## Crystals of four elements screened for a given maximum zone-centre phonon frequency without LO shift

The aim was to find which of 8 crystals of four elements had a maximum zone-centre phonon frequency without LO shift of 350.12 cm⁻¹, within 20.00 cm⁻¹. The maximum zone-centre phonon frequency without LO shift was calculated for one candidate at a time with r2SCAN in the unnamed plane-wave code. Each candidate's mean nearest-neighbour distance, known from previous calculations, is shown in the table below.

| candidate | structure | mean nearest-neighbour distance (Å) |
|---|---|---|
| InBSbP | R3m | 2.199 |
| LiAl2AgTe4 | I-4 | 2.669 |
| Cd2Si2AsP3 | C2 | 2.345 |
| Zr2SiGeO8 | I-4 | 1.782 |
| CdAg2SiTe4 | I-42m | 2.642 |
| Al3CoNiPt | P4mm | 2.498 |
| ScAl2InO6 | Cm | 1.918 |
| LuSc2AlO6 | R3 | 1.991 |

Among crystals of four elements, earlier results had shown that the maximum zone-centre phonon frequency without LO shift was mostly lower where the mean nearest-neighbour distance was larger. The candidates were picked with this in mind.

The first candidate was ScAl2InO6, with a maximum zone-centre phonon frequency without LO shift of 805.41 cm⁻¹.

The value was above the target. A larger mean nearest-neighbour distance was needed, and CdAg2SiTe4, at 2.642 Å, gave 345.89 cm⁻¹.

The crystal sought had been found, after two runs.